## Screening films with (10-11) faces by electron affinity

Which of the 10 films with (10-11) faces reaches an electron affinity of 4.7 eV, within 0.1 eV, follows from calculations with PBEsol in Quantum ESPRESSO, run for one candidate at a time. The table below lists the mean nearest-neighbour distance for each candidate, taken from earlier calculations.

| candidate | crystal structure | film | mean nearest-neighbour distance (Å) |
|---|---|---|---|
| La2SO2(10-11) | P-3m1 | 6.2 Å | 2.4455 |
| Ta2VN3(10-11) | P-62m | 4.8 Å | 1.9480 |
| BaCd2Sb2(10-11) | – | 7 Å, Ba at the surface | 2.9199 |
| Li2SnN2(10-11) | P-3m1 | 5.0 Å | 2.0749 |
| TiZnO3(10-11) | R-3 | 8.4 Å | 1.8558 |
| CdTiO3(10-11) | R-3 | 17.4 Å | 1.9265 |
| GaInO3(10-11) | R-3 | 8.6 Å | 1.9219 |
| TiO2(10-11) | P3_221 | 3.9 Å | 1.8644 |
| SrSb2O6(10-11) | P-31m | 3.5 Å | 1.9993 |
| SrCd2Sb2(10-11) | – | 7 Å, Sr at the surface | 2.9316 |

For films with (10-11) faces, earlier results link a larger mean nearest-neighbour distance to a smaller electron affinity in most cases. The choice of the next candidate follows this trend. Starting with CdTiO3(10-11), the search obtains 3.5 eV. The value is too low, so TiO2(10-11), with a smaller mean nearest-neighbour distance of 1.8644 Å, comes next and gives 4.8 eV. The search ends here, after two runs, with this crystal as the answer.